Identifying crystals of space group P4/mmm with a target elastic constant C11

Which of 10 crystals of space group P4/mmm has an elastic constant C11 of 150 GPa, within 10 GPa? To answer this, the elastic constant C11 is calculated candidate by candidate at the MACE-MPA-0 level using MACE. For each candidate, the volume per atom is already available from earlier calculations and is reported below.

| candidate | volume per atom (Å³) |
|---|---|
| Co4NiRu5 | 12.551 |
| TiTaAl2 | 16.448 |
| NbAlCo2 | 13.034 |
| Ni3RuSi8 | 13.864 |
| SrCdO2 | 15.574 |
| TaCrC2 | 10.010 |
| HfAlNi6 | 12.132 |
| HfTaNb2C4 | 11.617 |
| Ga2Fe | 14.776 |
| Cu2AgIr | 14.008 |

In the case of crystals of space group P4/mmm, earlier work shows that a larger volume per atom is largely associated with a lower elastic constant C11, and the search is steered accordingly.

We begin with NbAlCo2, for which the elastic constant C11 is 299 GPa. The result is above the target, so Ga2Fe, with a larger volume per atom of 14.776 Å³, is calculated next and gives 153 GPa. As this matches the target within the tolerance, the crystal sought has been found and the search terminates.